The target is a refractive index of 2.709 for SiC (wurtzite), within 0.007. The setting to vary is the share of Si replaced by Ge. Each run uses PBEsol in VASP. The available settings are 0, 16.7, 50, 83.3 and 100 %. No others can be used.

The search begins at 0 %. This gives 2.675.

An extreme setting was tried first. The value there is too low. Only one direction is left open. Setting 16.7 % is run next. It yields 2.707.

That lies within the tolerance. The search took two runs.